The question for this entry: at which pressure does the basal-plane product of resistivity and mean free path of Re (hcp) reach 6.89 ×10⁻¹⁶ Ω m², within 0.01 ×10⁻¹⁶ Ω m²? We answer it with optB88-vdW calculations in VASP 6.6.1. The setup allows runs at 0, 2.5, 5 and 7.5 GPa and at nothing in between.

The first run, at 5 GPa, gives 6.78 ×10⁻¹⁶ Ω m².
Below target. To learn which way the value moves, we run at 2.5 GPa as well and obtain 6.85 ×10⁻¹⁶ Ω m².
Drawing a straight line through the last two points puts the target near 1.1 GPa. So we go to 0 GPa, which gives 6.90 ×10⁻¹⁶ Ω m².
That is close enough to 6.89 ×10⁻¹⁶ Ω m² to count, so the search ends after three runs.